The strain along [0001] under uniaxial stress is varied until the mean nearest-neighbour distance of YSc2N3 (P-3m1) equals 2.282 Å to within 0.001 Å. Each run is a calculation with PET-OMat-S+D3(BJ) in UPET 0.3.1. The set of admissible settings is restricted to -2, -1, 0, +1 and +2 %.

Starting at 0 %, the value obtained is 2.290 Å. At this stage the result is too high. It is known that stretching a crystal usually moves its atoms apart. The search therefore moves to -2 %, where the calculated value is 2.282 Å. This value agrees with the target of 2.282 Å within the tolerance, so no further run is required.